The aim was to find the biaxial strain in the (0001) plane for which MoTe2 (P6_3/mmc) has a mean nearest-neighbour distance of 2.727 Å, to a tolerance of 0.001 Å. Calculations were carried out with rev-vdW-DF2 in VASP. Runs are available at -1.5, -0.75, 0, +0.75 and +1.5 % and at no other settings.

At +0.75 %, the initial run gave a value of 2.736 Å. The next setting, 0 %, was selected on physical grounds: the value so far was too high, and stretching a crystal usually moves its atoms apart. This run gave 2.731 Å.

From a linear estimate through the last two runs, the target should be reached at roughly -0.60 %. At -0.75 %, the closest accessible setting, the value was 2.727 Å. The result is within the tolerance, and no further runs were needed. In total the search took three runs.